## Finding the share of Ga replaced by Al that gives Ga2TeSeS (Cc) the formation energy we want

You wanted to know at which share of Ga replaced by Al Ga2TeSeS (Cc) has a formation energy of −0.74 eV/atom, to within 0.01 eV/atom. I ran PBEsol in GPAW at several settings to find out. For the setting itself, the options are limited to 0, 25, 50, 75 and 100 %.

Starting at 25 %, the calculation gave −0.59 eV/atom. The value was above the target, so I added a run at 0 % to see the direction. That gave −0.53 eV/atom. Since the last step went the wrong way, I switched to 50 % on the other side and got −0.64 eV/atom. A linear estimate from the last two runs gives about 95 %. Running at 100 %, the nearest setting available, gave −0.77 eV/atom. The target lies between the results at 50 % and 100 %, so I tried 75 %, which lies between them. It gave −0.70 eV/atom. Neither of the adjacent settings 75 % and 100 % gets within the tolerance, although −0.74 eV/atom lies between what they give. The best of them is 100 %, with −0.77 eV/atom. By linear interpolation the target would be reached at about 89 %, which is not one of the available settings.